### Search for a target shear modulus among crystals of space group Pmm2

To find which of 10 crystals of space group Pmm2 reaches a shear modulus of 39.6 GPa to within 2.0 GPa, candidates were calculated in turn using PBEsol as implemented in VASP 6.6.1.

The volume per atom of each candidate is known from earlier calculations and is listed in the following table.

| candidate | volume per atom (Å³) |
|---|---|
| AlNiCuRh | 12.25 |
| SrSn2PbO6 | 13.63 |
| AlGaSbAs | 25.82 |
| Be3CdTe3Se | 23.42 |
| Al4As3P | 22.28 |
| Al2Ga2SbAs3 | 24.25 |
| BaZr2SnO6 | 14.58 |
| AlGaTeS2 | 24.99 |
| Ga4SbAsP2 | 22.64 |
| PdIrSi2 | 13.65 |

The choice was guided by earlier results for crystals of space group Pmm2, in which a larger volume per atom usually accompanied a lower shear modulus.

1. A calculation for PdIrSi2, the first candidate, yields 85.5 GPa.
2. The result lies above the target, and the search moves to a larger volume per atom. For AlGaTeS2 (24.99 Å³) the calculation yields 20.1 GPa.
3. According to a linear estimate, the target corresponds to a volume per atom of about 21.61 Å³. The candidate closest to this among those left is Al4As3P (22.28 Å³), with a result of 41.0 GPa.

This crystal is therefore the one that was sought, and the search ended there.